Pressure as a control parameter for the mean nearest-neighbour distance of V2O5 (I4/mmm)

This section determines which pressure brings the mean nearest-neighbour distance of V2O5 (I4/mmm) to 1.7494 Å within 0.0030 Å, using PBEsol in VASP. Calculations are available only at 0, 4, 8, 12 and 16 GPa.

Beginning at 16 GPa, the calculation returns 1.7247 Å.
It is known that pressure usually brings the atoms closer together. Given a result that is too low, the search continued with 8 GPa, which gave 1.7476 Å.
The result is close enough to 1.7494 Å to lie within the tolerance, so the search stops here.